Sought is the one among 14 crystals that contain manganese whose Young's modulus equals 137.5 GPa within 7.0 GPa. Each candidate is calculated in turn with PET-OMat-S using UPET 0.3.1. Listed below is the volume per atom for each candidate, as found in earlier calculations.

```
candidate	volume per atom (Å³)
CaMnCo10 (P6/mmm)	13.17
MnRu3Ge4 (R3)	14.46
Ba2MnO3 (C2/c)	18.95
Li2MnCoP2 (P-4m2)	13.43
MnFeCoNi5 (P4/mmm)	11.09
Mn2Fe3 (C2/m)	11.23
Mn2ReSn (Heusler)	14.03
Mn4Sb3As (P-6m2)	19.12
KMnAs (P4/nmm)	23.96
MnFeCo2 (Pmmm)	10.55
Mg3Mn2CdO6 (Cm)	13.56
Mn2HgSi (P4/mmm)	14.23
MnCdPI (P3m1)	24.07
Mn2AlAu (Pmmm)	14.84
```

Guiding the choice is a trend seen in earlier results for crystals that contain manganese: a larger volume per atom mostly goes with a lower Young's modulus.

First comes Mn2Fe3, whose Young's modulus comes out as 197.2 GPa. The next candidate, Mn2AlAu, has a larger volume per atom (14.84 Å³), as the last result was too high. It gives 140.2 GPa. With this crystal found, the search is complete after two runs.